The strain along [100] under uniaxial stress that gives Ni3Cu3Sn2 (Pm) a chosen density

The search varies the strain along [100] under uniaxial stress until the density of Ni3Cu3Sn2 (Pm) matches 9.633 g/cm³ within 0.005 g/cm³, using PBEsol in the unnamed code. Only the settings -2, -1, 0, +1 and +2 % are available for this search.

The search begins at +1 %, which yields 9.605 g/cm³. The value so far is too low. Since stretching a crystal usually lowers its density, the search moves to −1 %, which gives 9.657 g/cm³. A straight line through the last two runs reaches the target at about −0.1 %. The nearest available setting is 0 %, and it gives 9.632 g/cm³. The value falls within the tolerance of the target, which ends the search.